Our task is to find a crystal. It should have a Debye temperature of 365.2 K, within 20.0 K. The candidates are 10 crystals of space group P4_2/mnm, and we calculate them one by one with PET-OMat-S in UPET 0.3.1. The mean atomic mass does not need to be calculated. The table below gives it for every candidate.

| candidate | mean atomic mass (u) |
|---|---|
| MnF2 | 30.98 |
| TiO2 | 26.62 |
| TiNi4As2 | 61.78 |
| Tl3Ru | 178.55 |
| ZnO | 40.69 |
| NiF2 | 32.23 |
| In3Fe | 100.08 |
| ZnSe | 72.18 |
| HfNb2O6 | 51.14 |
| SiO2 | 20.03 |

The mean atomic mass is a good guide here. For crystals of space group P4_2/mnm, earlier results show that a higher mean atomic mass mostly means a lower Debye temperature. We choose candidates with this in mind.

Our first choice is Tl3Ru. For it we obtain 188.3 K.

The target is higher than this. We move to a crystal with a lower mean atomic mass. That is In3Fe, at 100.08 u. The result is 270.1 K.

This result is too low. So we pick a crystal with a lower mean atomic mass. We choose ZnSe, whose mean atomic mass is 72.18 u. It gives 229.7 K.

Here the rule of thumb fails. ZnSe moved us away from the target. The mean atomic mass does not explain everything. We continue. To bring the result up toward the target, we choose a lower mean atomic mass: HfNb2O6 with 51.14 u, giving 538.8 K.

A straight line through the last two results puts the target at a mean atomic mass of about 62.96 u. Of the remaining candidates, TiNi4As2 comes nearest (61.78 u), and it gives 368.9 K.

That is a match. The crystal meets the target of 365.2 K, and the search ends after five runs.